We search 14 single layers for an effective electron mass of 2.080 mₑ, within 0.080 mₑ, with one PBEsol calculation in GPAW per candidate. Prior to these calculations, the structures were relaxed with r2SCAN. The table lists the minimum direct gap of each candidate from previous calculations.

| candidate | minimum direct gap (eV) |
|---|---|
| ZnSn3O4 | 2.72 |
| BiSbSe3 | 1.07 |
| ScBiSb2Se6 | 1.37 |
| InBi2SbTe6 | 0.89 |
| MgSn3O4 | 2.74 |
| ScBiSb2S6 | 1.54 |
| BiSbTe3 | 1.06 |
| In3Se2S | 1.61 |
| ZnI2 | 2.49 |
| SnPHO3 | 4.26 |
| MgI2 | 4.24 |
| BiSbS3 | 1.27 |
| CdSn3O4 | 1.45 |
| Ga3Se2S | 2.16 |

Previous results for single layers link a larger minimum direct gap mostly to a larger effective electron mass, and the choice is based on this.

1. First, MgSn3O4 is calculated, giving 0.525 mₑ.
2. A larger minimum direct gap should raise the result, so MgI2 (4.24 eV) is calculated next, giving 0.887 mₑ.
3. This is too low, so a crystal with a larger minimum direct gap follows: SnPHO3 (4.26 eV), which gives 2.076 mₑ.

This is the crystal sought, and the search ends.